### Tuning the volume per atom of Ti (hcp) by biaxial strain in the (11-20) plane

To find the biaxial strain in the (11-20) plane that gives Ti (hcp) a volume per atom of 18.49 Å³ (within 0.01 Å³), we ran a series of GFN1-xTB calculations in tblite. For this question, the choice is limited to -0.5, 0, +0.5 and +1 %, since those are the only settings at which runs are possible.

Run 1 is at 0 % and yields 18.30 Å³.

The current value is too low, and stretching a crystal usually gives it more volume. This points to +0.5 % as the next setting. The run gives 18.39 Å³.

Drawing a straight line through the last two results, the target falls at about +1.06 %. The nearest setting we can use is +1 %. It gives 18.49 Å³.

That result is close enough to the target, and the search ends.